### Tuning the density of Mg2ZnO3 (P-3m1) by biaxial strain in the (0001) plane

I ask at which biaxial strain in the (0001) plane the density of Mg2ZnO3 (P-3m1) reaches 4.59 g/cm³, within 0.01 g/cm³, and answer it with rigid-ion Morse calculations in LAMMPS. Calculations can be done at 0, +1, +2 and +3 % and at no other settings.

Beginning with 0 %, I get 4.79 g/cm³. So far the result is too high. It is known that stretching a crystal usually lowers its density. This points me to +2 %, and that run gives 4.66 g/cm³. Drawing a straight line through the two latest results, I expect the target at roughly +3.1 %. The nearest setting I can use is +3 %. It gives 4.60 g/cm³. This meets the target of 4.59 g/cm³ within the tolerance, so no further run is needed.